Memo: which of the crystals of space group P3m1 that contain selenium meets the wanted mean nearest-neighbour distance

This memo covers a search through 12 crystals of space group P3m1 that contain selenium for a mean nearest-neighbour distance of 2.8319 Å, with a tolerance of 0.0100 Å. I run revTPSS calculations in VASP on one candidate at a time.

The mean atomic mass is already known for every candidate and is listed below.

```
candidate,mean atomic mass (u)
MgPbTeSe,109.52
Ni2SeS,57.10
MnCdTeSe,93.48
ZnPbTeSe,119.79
CdPbTeSe,131.55
Cd2SeS,83.96
Cd2TeSe,107.85
HgPbTeSe,153.59
SnPbSeS,109.24
MgCdSeS,61.94
Y2CdSe4,86.59
Hg2SeS,128.05
```

Among crystals of space group P3m1 that contain selenium, a higher mean atomic mass has mostly gone with a larger mean nearest-neighbour distance in earlier results, so I chose the next candidate on that basis.

1. Starting with Y2CdSe4, I obtain a mean nearest-neighbour distance of 2.6595 Å.
2. The value lies below the target, which points to a higher mean atomic mass. The next candidate is MgPbTeSe, with 109.52 u, and it yields 2.7814 Å.
3. From the last two runs, a straight line reaches the target at a mean atomic mass of about 119.02 u. I took ZnPbTeSe (119.79 u), the nearest one left, and got 2.6723 Å.
4. This is against the rule of thumb: ZnPbTeSe lies further from the target than before. Other factors besides mean atomic mass play a part, so I keep searching. Since the result is below the target, I picked a crystal with a higher mean atomic mass: HgPbTeSe, at 153.59 u. It gives 2.8417 Å.

This is the crystal I was looking for, so the search ends here.